For ScInN2 (R-3m), the pressure is sought at which the density comes to 6.69 g/cm³ (within 0.01 g/cm³). Calculations with PBEsol in VASP were used for this. Apart from 0, 2, 4 and 6 GPa, no settings are accessible to the runs.

A first calculation was made at 6 GPa, giving 6.75 g/cm³. The value so far is too high. Since pressure raises the density, the next run uses 4 GPa, which gives 6.69 g/cm³. The result is close enough to the target of 6.69 g/cm³, and two runs were needed in total.